### Required biaxial strain in its plane for a target electron affinity in GeSnSb4Te8 (single layer)

This memo tracks a search on GeSnSb4Te8 (single layer). The biaxial strain in its plane is varied until the electron affinity is 4.524 eV within 0.030 eV. All runs use PBEsol in GPAW 26.7.0. The calculations cover 0, +1, +2 and +4 %. No other settings are available.

At 0 %, the first calculation gives 4.213 eV. Too low on the first run, which used an end setting. The remaining settings all lie on one side. Next: +2 %. Result: 4.511 eV. The target was 4.524 eV. This result is within the tolerance, so the search stops.